For HfAl2PbO6 (P4/mmm) I look for the pressure that brings the density to 8.84 g/cm³ within 0.02 g/cm³. The runs are r2SCAN calculations done in VASP. For this question I am restricted to runs at 0, 2, 4 and 6 GPa.

The run at 2 GPa comes first and gives 8.90 g/cm³.
So far the result is too high. It is known that pressure raises the density. This points me to 0 GPa, and that run gives 8.81 g/cm³.
The target of 8.84 g/cm³ lies between the results for 0 GPa and 2 GPa, which are neighbouring settings, but neither result is within the tolerance. The closest is 0 GPa, with 8.81 g/cm³. A straight line between the two results reaches the target at about 0.7 GPa.